The aim is to find which of 10 crystals of space group R3m has an effective electron mass of 0.16 mₑ, within 0.01 mₑ. The effective electron mass is calculated for one candidate at a time with mBJ in VASP 6.6.1. Structural relaxation had been carried out beforehand with r2SCAN.

For each candidate, the band gap is already known from earlier calculations and is shown in the table.

| candidate | band gap (eV) |
|---|---|
| Zn5Se2S3 | 2.96 |
| InCdAsS | 1.20 |
| TlGeI3 | 1.20 |
| InCdSbS | 0.61 |
| CsIO3 | 3.96 |
| MgCdO2 | 2.40 |
| CdHgS2 | 1.37 |
| Al2Ga2Sb3As | 0.96 |
| KGeI3 | 1.29 |
| Sc2In2BN5 | 1.86 |

The choice was guided by earlier results for crystals of space group R3m, in which a larger band gap mostly comes with a larger effective electron mass. For the first candidate, KGeI3, the result is 0.35 mₑ. The result is too high, so a crystal with a smaller band gap is chosen next: InCdSbS, with 0.61 eV. It gives 0.13 mₑ. From the last two results, a linear estimate gives roughly 0.70 eV for the band gap. The candidate left that comes nearest is Al2Ga2Sb3As (0.96 eV). It gives 0.17 mₑ. The search ends here, as this crystal fits the target. In total, three runs were made.